From a set of 10 crystals that contain mercury, a crystal with an elastic constant C13 of 32.84 GPa, allowing a deviation of 0.70 GPa, is to be found. Each candidate is calculated individually in GPAW 26.7.0 at the PBE level.

The following table lists the formation energy of every candidate, as known from earlier calculations.

```json
[
  {"candidate": "Zn2HgTe2S", "structure": "P3m1", "formation energy (eV/atom)": -0.38},
  {"candidate": "CdHgSeS", "structure": "P3m1", "formation energy (eV/atom)": -0.41},
  {"candidate": "HgTe", "structure": "P3_121", "formation energy (eV/atom)": -0.13},
  {"candidate": "Zn2HgTe2Se", "structure": "I-4m2", "formation energy (eV/atom)": -0.42},
  {"candidate": "ZnHgSe2", "structure": "P3m1", "formation energy (eV/atom)": -0.45},
  {"candidate": "HgCdTe2", "structure": "P3m1", "formation energy (eV/atom)": -0.32},
  {"candidate": "HgCdSe2", "structure": "P-4m2", "formation energy (eV/atom)": -0.44},
  {"candidate": "Zn2CdHgS4", "structure": "P3m1", "formation energy (eV/atom)": -0.59},
  {"candidate": "MgHg2Te3", "structure": "I-4m2", "formation energy (eV/atom)": -0.41},
  {"candidate": "Zn2HgTeSe2", "structure": "P3m1", "formation energy (eV/atom)": -0.47}
]
```

For crystals that contain mercury, it is known from earlier results that a higher formation energy is mostly accompanied by a lower elastic constant C13. This trend is used to select the next candidate.

A first calculation is made for Zn2HgTe2S, yielding 28.74 GPa. A lower formation energy is sought in the next candidate because the last result lies below the target. This leads to HgCdSe2, with -0.44 eV/atom, which gives 38.65 GPa. A higher formation energy is sought in the next candidate because the last result lies above the target. This leads to CdHgSeS, with -0.41 eV/atom, which gives 32.62 GPa. This is within the tolerance around the target of 32.84 GPa, so this crystal is the one sought. The search is ended after three runs.